# Al3Pt2 (P-3m1): setting the mean nearest-neighbour distance by varying the pressure

A mean nearest-neighbour distance of 2.461 Å, within 0.003 Å, is targeted for Al3Pt2 (P-3m1) by varying the pressure. All runs were made in VASP 6.6.1 with r2SCAN. Calculations can be carried out at 0, 4, 8, 12 and 16 GPa only.

A first calculation was made at 16 GPa, giving 2.447 Å.
The value so far is too low. Since pressure usually brings the atoms closer together, the next run uses 12 GPa, which gives 2.461 Å.
That lies within the tolerance, and no further runs were needed.